Looking through crystals that contain aluminium for the longitudinal speed of sound we are after

Take 9 crystals that contain aluminium. We look for a longitudinal speed of sound of 6.641 km/s, with a tolerance of 0.100 km/s. We calculate one crystal after another with revPBE in SIESTA. First, the known values. Earlier calculations give each candidate's mean nearest-neighbour distance, as listed here.

| candidate | structure | mean nearest-neighbour distance (Å) |
|---|---|---|
| AlNi | CsCl type | 2.520 |
| LaMgAlAu | F-43m | 3.134 |
| Al3SbAs2 | Imm2 | 2.540 |
| Al2NiCu | P4/mmm | 2.533 |
| Al3Sb2As | Imm2 | 2.581 |
| Al3P2N | P3m1 | 2.158 |
| Al3As2P | P3m1 | 2.447 |
| AlMoN2 | P-3m1 | 2.078 |
| YAlN2 | P3m1 | 2.003 |

Earlier results for crystals that contain aluminium show a trend. Those with a larger mean nearest-neighbour distance mostly have a lower longitudinal speed of sound. We use this to guide the choice.

1. Take Al3SbAs2 first. It gives 5.338 km/s.
2. Below target. We go to Al3P2N, with its smaller mean nearest-neighbour distance of 2.158 Å, and get 7.972 km/s.
3. Fit a line through the two latest results. It suggests a mean nearest-neighbour distance of roughly 2.351 Å. Among the rest, Al3As2P is closest with 2.447 Å. That gives 6.362 km/s.

Here is where the search ends. The results so far, together with the rule we searched by, put the wanted crystal at a mean nearest-neighbour distance between 2.158 Å and 2.447 Å. None of the untried candidates falls in that window. The closest we got was Al3As2P, at 6.362 km/s. That took three runs in total.